We search 16 crystals that contain lanthanum for a formation energy of -2.0477 eV/atom, allowing a tolerance of 0.1000 eV/atom. Each candidate is treated individually with SevenNet at the SevenNet-0 level. For every candidate, the mean atomic mass is available beforehand and is summarized in the table.

| candidate | structure | mean atomic mass (u) |
|---|---|---|
| LaYSc2O6 | P-3m1 | 41 |
| LaGaCd | P-6m2 | 107 |
| LaAgO2 | I4_1/amd | 70 |
| LaSbTe | P4/nmm | 129 |
| CsLaSn2O6 | P4/mmm | 61 |
| KLaHf2O6 | Pmm2 | 63 |
| KLaHf2O6 | Amm2 | 63 |
| LaAlPbO4 | I4mm | 62 |
| LaTaO4 | C2/m | 64 |
| LaLuMgO4 | I4mm | 57 |
| Ba2LaNbO6 | P4/mmm | 60 |
| LaRu2P2 | I4/mmm | 81 |
| LaYO3 | C2/m | 55 |
| LaNiHgSi | Cmmm | 107 |
| La2Ni5Cu5 | Amm2 | 74 |
| BaLaMn2Sb4 | I4mm | 109 |

Among crystals that contain lanthanum, previous calculations indicate that a higher mean atomic mass generally accompanies a higher formation energy, and the selection is made accordingly.

For the first candidate, BaLaMn2Sb4, the calculation yields -0.5446 eV/atom. The result being too high, the search proceeds to LaRu2P2, whose mean atomic mass of 81 u is lower. It returns -1.0707 eV/atom. This result is too high, so a crystal with a lower mean atomic mass is chosen next: CsLaSn2O6, with a mean atomic mass of 61 u. It gives -2.0485 eV/atom. This identifies the crystal sought, and no further candidates need to be examined.